# Adjusting strain along [110] under uniaxial stress in CdHgS2 (P-4m2) until the mean nearest-neighbour distance matches the target

Target for CdHgS2 (P-4m2): a mean nearest-neighbour distance of 2.5331 Å, within 0.0007 Å. I change the strain along [110] under uniaxial stress and calculate each setting with Stillinger-Weber in LAMMPS 22 Jul 2025. I can only run the calculations at -2, -1, 0, +1 and +2 %.

I started at +2 % and got 2.5372 Å.

Result is too high. From physics, stretching a crystal usually moves its atoms apart. Next I ran +1 %, and it gave 2.5334 Å. Close enough to 2.5331 Å. Search done.